At which biaxial strain in the (001) plane does the volume per atom of GaAlN2 (P4/mmm) come to 8.645 Å³, within 0.020 Å³? This was determined from LDA calculations in SIESTA 5.4.2. Runs can only be performed at the following settings: -1.6, -0.8, 0, +0.8 and +1.6 %.

The first run, at +1.6 %, gives 8.894 Å³.
The value so far is too high. Since stretching a crystal usually gives it more volume, the next run uses +0.8 %, which gives 8.809 Å³.
A straight line through the last two runs reaches the target at about −0.74 %. The nearest available setting is −0.8 %, which gives 8.643 Å³.
The result is close enough to the target of 8.645 Å³, and three runs were needed in total.